Adjusting the pressure to reach a wanted lattice parameter c in NbMoN2 (P-3m1)

Our target is a lattice parameter c of 11.139 Å for NbMoN2 (P-3m1), with a tolerance of 0.007 Å. The quantity to vary is the pressure. Calculations are done with LDA in VASP 6.6.1. Runs are possible only at the settings 0, 5, 10 and 15 GPa.

At 0 GPa, the calculation gives 11.161 Å. The value so far is too high. We know that pressure usually shortens the lattice parameters. This tells us which side to search. The next setting is 10 GPa, and it gives 11.091 Å. A linear estimate from the last two runs gives about 3.1 GPa. The nearest setting we can use is 5 GPa. There the value is 11.124 Å. The results for 0 GPa and 5 GPa lie on either side of 11.139 Å. These two settings are neighbours. Neither is within the tolerance. We therefore keep 5 GPa, whose result is 11.124 Å. The target would be reached at about 3.0 GPa on a straight line between them.

All runs from this exercise are collected in the following table. The order is the order of calculation.

```
pressure (GPa),c (Å)
0,11.161
10,11.091
5,11.124
```